This search looks for the biaxial strain in the (001) plane that brings the volume per atom of NiPdSiGe (Pm) to 14.71 Å³, to within 0.03 Å³, using PET-OMat-S in UPET. Because runs can only be performed at 0, +1.5, +3 and +4.5 %, the question comes down to choosing among these settings.

Starting at +1.5 %, the calculation returns 14.51 Å³.

It is known that stretching a crystal usually gives it more volume. Since the value found so far is too low, the search shifts accordingly to +4.5 %, where the result is 14.87 Å³.

A straight line through the last two runs reaches the target at about +3.2 %. The nearest available setting is +3 %, which gives 14.70 Å³.

This is within the tolerance of the target value, so no further runs are needed.

For reference, all of these runs are collected here in the sequence in which they were made.

```
strain (%)  volume per atom (Å³)
1.5                        14.51
4.5                        14.87
3                          14.70
```